**Finding the biaxial strain in the (100) plane that gives In2Ge2O7 (C2/m) a chosen density**

We want the biaxial strain in the (100) plane that brings the density of In2Ge2O7 (C2/m) to 5.681 g/cm³, to within 0.010 g/cm³. Calculations with PBEsol in GPAW are used to find it. The available settings are -3.6, -2.4, -1.2 and 0 %. Calculations at any other setting cannot be requested.

Our first setting is 0 %. The result is 5.621 g/cm³.

So far the result is too low, and stretching a crystal usually lowers its density. The search therefore moves to −1.2 %, on the side that corrects this, and obtains 5.684 g/cm³.

The result is within the tolerance, which ends the search.

Exactly 5.681 g/cm³ would correspond to about −1.14 %, interpolated between the runs.